Goal for Cu3Sn (P6_3/mmc): find the share of Sn replaced by Al that gives a volume per atom of 13.4 Å³, to within 0.1 Å³. Runs are done in UPET at the PET-OMat-S level. Calculations are limited to 0, 25, 50, 75 and 100 %.

First run at 100 %: 12.4 Å³.

First run used the outermost setting, and the value was too low. That leaves settings on one side only. Next: 75 %, which gives 12.9 Å³.

Drawing a straight line through the two latest results points to roughly 50 %. At 50 %, the nearest setting, the value is 13.4 Å³.

Target reached, and the search ends after three runs.